At what biaxial strain in the (010) plane does the density of Ni2Pt2Si3Ge (Pm) come to 10.211 g/cm³, within a tolerance of 0.010 g/cm³? This is settled by calculations at the PBEsol level in VASP 6.6.1. Calculations are, however, available only at -2.4, -1.6, -0.8 and 0 %, so the answer must be drawn from these settings alone.

The calculation at 0 % returns 10.015 g/cm³. It is known that stretching a crystal usually lowers its density. As the result obtained so far is too low, the search moves accordingly to -1.6 %, where the value is 10.148 g/cm³. A linear estimate from the last two points places the target near -2.36 %, so the next run is at -2.4 %, the closest setting available. It gives 10.217 g/cm³. This falls within the tolerance, and the search concludes after three runs.

All the runs discussed in this section are collected below, in order of execution.

| strain (%) | density (g/cm³) |
|---|---|
| 0 | 10.015 |
| -1.6 | 10.148 |
| -2.4 | 10.217 |